We look for the biaxial strain in the (0001) plane at which the band gap of MgZnO2 (R3m) reaches 2.15 eV within 0.01 eV, and answer this with r2SCAN calculations in the unnamed code. Only the settings -1.2, 0, +1.2 and +2.4 % are open to calculation.

The first run, at 0 %, gives 2.22 eV.

This lies above the target, and a single run does not show which way to go, so we make a second run at +2.4 %, which gives 2.15 eV.

The result meets the target within the tolerance, and the search stops after two runs.